This search aims to find the biaxial strain in the (001) plane at which Ti2SiC (Pmm2) attains a density of 4.246 g/cm³, to within 0.007 g/cm³, using PBEsol calculations in VASP. Only the settings 0, +0.8, +1.6 and +2.4 % were available for the calculations, and any answer must be drawn from them.

The search opens with a run at +1.6 %, which gives 4.158 g/cm³.
The value so far was too low. Because stretching a crystal usually lowers its density, the next run used 0 %, which gave 4.247 g/cm³.
This lies within the tolerance, so the search ends here.
Interpolated between the calculated settings, the point giving exactly 4.246 g/cm³ lies at about +0.018 %.